We look for the strain along [010] under uniaxial stress at which TiW (Cmmm) has a volume per atom of 16.22 Å³. A deviation of up to 0.02 Å³ is accepted. Each run is a PET-MAD-S 1.6 calculation with UPET 0.3.1. The list of possible settings is fixed: -3, -1.5, 0, +1.5 and +3 %. Runs at other settings are not possible.

The first run, at +3 %, gives 16.29 Å³.

The search stands at a value that is too high. It is known that stretching a crystal usually gives it more volume. Following that, the next setting is 0 %. It gives 16.12 Å³.

A straight line through the last two runs reaches the target at about +1.8 %. The nearest available setting is +1.5 %, which gives 16.21 Å³.

This meets the target. At +1.5 %, the value is 16.21 Å³, after three runs in total.